The question here is at which strain along [001] under uniaxial stress the mean nearest-neighbour distance of Sr2NbAlO6 (P4/mmm) reaches 2.0640 Å, within 0.0020 Å. We answer it with PBEsol calculations in Quantum ESPRESSO 7.5. We were able to run the calculations at -2, -1, 0, +1 and +2 %, and at no other settings.

We begin at +1 %, which yields 2.0847 Å. With the value too high, the choice of the next setting follows from the fact that stretching a crystal usually moves its atoms apart. Accordingly, 0 % is tried next, and it yields 2.0776 Å.

Based on a linear estimate through the last two runs, the target should lie at about −1.9 %. At −2 %, the nearest available setting, the result is 2.0610 Å. The target lies between the results at −2 % and 0 %, so the next run is at −1 %, between them. It gives 2.0692 Å. Since the settings −2 % and −1 % are neighbours and their results bracket the target of 2.0640 Å without either falling within the tolerance, no available setting satisfies the requirement. The closest is −2 %, which gives 2.0610 Å. A straight-line estimate puts the target at about −1.6 %.